## Screening crystals that contain fluorine for a target volume per atom

Which of 17 crystals that contain fluorine has a volume per atom of 12.6 Å³, to within 0.3 Å³? Each candidate is calculated in turn with r2SCAN in VASP 6.6.1.

The table below gives the known mean atomic mass of every candidate.

```
candidate           structure  mean atomic mass (u)
SrPbF4                   R-3m                    62
TiVF6                   Fm-3m                    27
Au4NF                   P-43m                   137
Na2AlGaF8                Amm2                    25
Sr2Ti2P2OF2            I4/mmm                    43
Rb3TeF                  Pm-3m                    81
NaAsF6                    R-3                    26
MgF2                 fluorite                    21
KCoF3        cubic perovskite                    31
RbCaCO3F                P-6m2                    29
Sr2NF                    R-3m                    52
SrAgCO3F                P-6m2                    39
KTiTlF6                  P3m1                    45
KNaPdF4                  Fmm2                    35
CsHfF3       cubic perovskite                    74
SbF3                ReO3 type                    45
CaHgF4                 P4/mmm                    53
```

Earlier results for crystals that contain fluorine show that those with a higher mean atomic mass mostly have a larger volume per atom, which guides the choice of candidate. The first calculation, for Sr2Ti2P2OF2, gives a volume per atom of 17.1 Å³. Too high, so MgF2 is chosen next for its lower mean atomic mass of 21 u. Its result is 9.8 Å³. On a linear estimate, the target corresponds to a mean atomic mass near 29 u. Among the remaining crystals RbCaCO3F is closest, at 29 u, and its result is 15.0 Å³. A linear estimate from the last two results points to a mean atomic mass of roughly 25 u. The closest remaining candidate is Na2AlGaF8, at 25 u, which gives 12.4 Å³. This crystal is therefore the one that was looked for, and no further candidates need checking.